# Biaxial strain in the (001) plane and the in-plane stress of Ag2O (Pn-3m): locating a target value

The task is to find the biaxial strain in the (001) plane at which Ag2O (Pn-3m) has an in-plane stress of 0.091 GPa. A deviation of 0.009 GPa is allowed. Each run is a calculation with PBEsol, done in VASP. Calculations are available only at -1.6, -0.8, +0.8 and +1.6 %.

At −1.6 %, the first calculation gives −0.100 GPa. We have a value that is too low. It is known that more stretching needs more tensile stress. This points to −0.8 % as the next setting. That run gives −0.045 GPa. We moved in the right direction but fell short. We go on to +0.8 %. The result is 0.033 GPa. Draw a straight line through the last two results. It meets the target near +1.99 %. We run at +1.6 %, the closest setting. The result is 0.087 GPa. The target of 0.091 GPa is reached within the tolerance. The search ends after four runs.